## Finding the pressure that gives ZnHgSeS (R3m) the wanted minimum optical phonon frequency

The aim here is to find the pressure at which the minimum optical phonon frequency of ZnHgSeS (R3m) reaches 28.37 cm⁻¹, within 0.50 cm⁻¹. The calculations use SevenNet-l3i5+D3(BJ) in SevenNet 0.13.0. Calculations were possible only at 0, 1, 2 and 4 GPa.

Starting with 4 GPa, we get 23.39 cm⁻¹.
Our first run used the outermost setting there is, and the value it gave is too low. That leaves just one side to explore, so we move on to 1 GPa, which yields 30.80 cm⁻¹.
A straight line through the last two runs reaches the target at about 2.0 GPa. The nearest available setting is 2 GPa, which gives 28.55 cm⁻¹.
Since the result now agrees with the target within the tolerance, no further runs are needed.